At which biaxial strain in the (010) plane does the density of Si6GeSn (Cm) come to 3.160 g/cm³, within 0.006 g/cm³? We determine this with GFN1-xTB in tblite. Only the settings -0.8, 0, +0.8 and +1.6 % are open to calculation.

The search begins at +0.8 %, where the result is 3.180 g/cm³. So far the result is too high, and stretching a crystal usually lowers its density. The search therefore continues with +1.6 % and obtains 3.148 g/cm³. No available setting meets the target. The neighbours +0.8 % and +1.6 % bracket 3.160 g/cm³, yet both miss it by more than the tolerance. +1.6 % comes closest, at 3.148 g/cm³, and linear interpolation places the target near +1.30 %.